Which of 9 crystals that contain titanium has a density of 11.3 g/cm³, to within 0.2 g/cm³? To answer this, candidates are calculated one after another with SevenNet-0 in SevenNet. The candidates are listed below together with their mean atomic mass, which is known beforehand.

```
candidate      structure  mean atomic mass (u)
Hf6TiC7             R-3m                    86
BaTi2PbO6          Fm-3m                    54
TiTa2C3            P-3m1                    74
Ti4V4Mn4Fe3Co       I4mm                    53
TiNi8Si6Ge            R3                    47
Ba2ZrTiO6           P4mm                    51
Ba3ZrTi2O9         P-3m1                    50
ZrTi2N3           I4/mmm                    38
Ti3Co3SiGe2          P-6                    55
```

Among crystals that contain titanium, a higher mean atomic mass has in earlier results mostly gone with a higher density, and the selection is guided accordingly.

The first candidate is Hf6TiC7, with a calculated density of 11.6 g/cm³. As the result exceeds the target, the next candidate should have a lower mean atomic mass. TiTa2C3, at 74 u, is chosen and yields 11.3 g/cm³. It is thus the crystal that was sought, and the search ends here.